Among 8 films that contain magnesium, one with an electron affinity of 3.138 eV, within 0.030 eV, is wanted. The calculations are done with PBE+D3 in GPAW 26.7.0, candidate by candidate. The structures used here come from an earlier relaxation with PBEsol, not with the method of the present calculations.

The table below collects the band gap of the candidates, taken from earlier calculations.

```
candidate         crystal structure    film  band gap (eV)
Mg2AsCl(11-20)                  R3m   4.4 Å           1.81
MgGeN2(11-20)                  P3m1   6.4 Å           1.15
MgO(110)                  rock salt  17.9 Å           2.20
MgCdSe2(110)                  I-42d   8.5 Å           2.09
Mg3H2Cl4(100)                I4/mmm   7.3 Å           4.45
MgTe(10-10)                  P6_3mc  11.8 Å           1.91
MgSiAs2(110)                  I-42d  12.6 Å           0.97
Mg2ZnCdO4(11-20)               P3m1   6.6 Å           1.76
```

We can narrow the search with a trend seen in earlier results for films that contain magnesium: those with a larger band gap mostly have a smaller electron affinity.

1. For MgTe(10-10), the first candidate, the calculated electron affinity is 3.836 eV.
2. The value lies above the target. We therefore choose a crystal with a larger band gap, namely MgCdSe2(110) (2.09 eV), which gives 3.942 eV.
3. Here the rule of thumb fails: the result for MgCdSe2(110) lies further from the target. Other things besides the band gap matter, and we go on. Since the result is above the target, we look for a larger band gap. Mg3H2Cl4(100), at 4.45 eV, gives 3.135 eV.

The search ends here, as this crystal matches what we were looking for.